### Finding the shear strain between [0001] and [1-100] that gives InAs (wurtzite) a chosen band gap

Our task is to find the shear strain between [0001] and [1-100] at which InAs (wurtzite) has a band gap of 0.44 eV, within 0.01 eV. Calculations with HSE06, run in VASP, will answer it. Only the settings 0, +2.25, +4.5 and +6.75 % are open to calculation, and no values in between can be tried.

Our first calculation is made at 0 %. It gives 0.47 eV. An extreme setting was used first, and it produced a value above what we want. The search can only go one way from there. The next run, with +2.25 %, gives 0.44 eV. The search is finished, since this value is close enough to 0.44 eV. It took two runs.